## Tuning the lattice parameter a of CaO (rock salt) by share of O replaced by Ge

The question is at which share of O replaced by Ge the lattice parameter a of CaO (rock salt) reaches 4.9325 Å, within 0.0100 Å. Calculations with MACE-MPA-0 in MACE answer it. Runs are available only at 0, 3.7, 6.25 and 12.5 %.

The first run, at 0 %, gives 4.8323 Å. The starting setting was the most extreme one available. Its value fell short of the target. Settings on the far side do not exist, so the search moved the other way. With 6.25 %, the value is 4.9271 Å. This value lies close enough to the target of 4.9325 Å. The search is complete.